Target: an elastic constant C33 of 101.53 GPa, within 4.00 GPa, among 14 crystals that contain arsenic. Each candidate is calculated in turn using PBEsol in VASP 6.6.1.

Earlier calculations supply the mean nearest-neighbour distance for the candidates, tabulated here.

```json
[
  {"candidate": "Al3CuAs2Te2 (P-4m2)", "mean nearest-neighbour distance (Å)": 2.4966},
  {"candidate": "AlGa4AsP4 (R3m)", "mean nearest-neighbour distance (Å)": 2.3647},
  {"candidate": "Li5HfAs2N (P4/mmm)", "mean nearest-neighbour distance (Å)": 2.2328},
  {"candidate": "Al2GaAsN2 (I-4m2)", "mean nearest-neighbour distance (Å)": 2.0304},
  {"candidate": "Al3GaBiAs3 (R3m)", "mean nearest-neighbour distance (Å)": 2.4901},
  {"candidate": "Al2Ga2InAs5 (R3m)", "mean nearest-neighbour distance (Å)": 2.4695},
  {"candidate": "Ga4SbAs3 (I-42m)", "mean nearest-neighbour distance (Å)": 2.4762},
  {"candidate": "SrSiAs2 (I-42d)", "mean nearest-neighbour distance (Å)": 2.5423},
  {"candidate": "In4AsP3 (P-4m2)", "mean nearest-neighbour distance (Å)": 2.5607},
  {"candidate": "Ga4SbAs2P (P3m1)", "mean nearest-neighbour distance (Å)": 2.4420},
  {"candidate": "Ga4InAs5 (I-4m2)", "mean nearest-neighbour distance (Å)": 2.4747},
  {"candidate": "Al4Sb3As (P-4m2)", "mean nearest-neighbour distance (Å)": 2.6033},
  {"candidate": "NbAsO5 (P4/nmm)", "mean nearest-neighbour distance (Å)": 1.7222},
  {"candidate": "Ca2AsCl (P3m1)", "mean nearest-neighbour distance (Å)": 2.8098}
]
```

Earlier results for crystals that contain arsenic show that those with a larger mean nearest-neighbour distance mostly have a lower elastic constant C33, which guides the choice.

First comes Ga4SbAs2P. Its elastic constant C33 is 144.47 GPa. That is too high. The next candidate has a larger mean nearest-neighbour distance: Al4Sb3As (2.6033 Å), which gives 84.38 GPa. Drawing a straight line through the last two points gives a mean nearest-neighbour distance of roughly 2.5573 Å. Nearest among the rest is In4AsP3 (2.5607 Å), yielding 90.04 GPa. The last result is too low, so a crystal with a smaller mean nearest-neighbour distance comes next: Al3CuAs2Te2, at 2.4966 Å. It gives 91.39 GPa. Too low, so the search moves to a smaller mean nearest-neighbour distance and takes Ga4InAs5, with 2.4747 Å. The result is 102.69 GPa. That matches the target of 101.53 GPa within the tolerance, so this is the crystal looked for, found after five runs.